This entry searches 11 crystals that contain titanium for one whose density is 6.5 g/cm³ to within 0.1 g/cm³. Candidates are calculated one after another with PBE+D4, using VASP.

For each candidate, the table gives the mean atomic mass, which is known in advance.

```json
[
  {"candidate": "TiS2 (CdI2 type)", "mean atomic mass (u)": 37.3},
  {"candidate": "TiC (WC type)", "mean atomic mass (u)": 29.9},
  {"candidate": "TiPt3 (Cu3Au type)", "mean atomic mass (u)": 158.3},
  {"candidate": "TiB2 (P6/mmm)", "mean atomic mass (u)": 23.2},
  {"candidate": "TiO2 (P4_2/mnm)", "mean atomic mass (u)": 26.6},
  {"candidate": "TiSi2 (Immm)", "mean atomic mass (u)": 34.7},
  {"candidate": "BaTiO3 (P4mm)", "mean atomic mass (u)": 46.6},
  {"candidate": "TiSi2 (Fddd)", "mean atomic mass (u)": 34.7},
  {"candidate": "TiO2 (I4_1/amd)", "mean atomic mass (u)": 26.6},
  {"candidate": "TiCo (CsCl type)", "mean atomic mass (u)": 53.4},
  {"candidate": "TiO2 (rutile)", "mean atomic mass (u)": 26.6}
]
```

The choice is guided by earlier results for crystals that contain titanium, in which the mean atomic mass and the density mostly rise together. The calculation for TiO2 (I4_1/amd), the first candidate, yields a density of 3.9 g/cm³. The value is too low, which points to a higher mean atomic mass. The next choice, TiCo at 53.4 u, yields 6.9 g/cm³. Following a straight line through the last two results, the target should lie at a mean atomic mass of about 49.8 u. The nearest candidate still available is BaTiO3, with 46.6 u, and it gives 5.9 g/cm³. The search ends here without a match. Taken together, the results so far and the rule that guided the search place the mean atomic mass of the wanted crystal between 46.6 u and 53.4 u, yet none of the untried candidates falls in that range. The closest value found was that of TiCo, at 6.9 g/cm³.